# Reaching a target volume per atom in Ti2Al3Ru3 (P-4m2) through the biaxial strain in the (100) plane

To find the biaxial strain in the (100) plane at which Ti2Al3Ru3 (P-4m2) has a volume per atom of 14.77 Å³ (within 0.01 Å³), I ran PET-OMat-S calculations in UPET. Only -1.6, -0.8, 0, +0.8 and +1.6 % are available as settings for the runs.

The first run is at +0.8 % and gives 14.71 Å³.

So far the value is too low. The next setting follows from the fact that stretching a crystal usually gives it more volume, which points to +1.6 %. Its result is 14.77 Å³. That is within the tolerance, so the search stops here.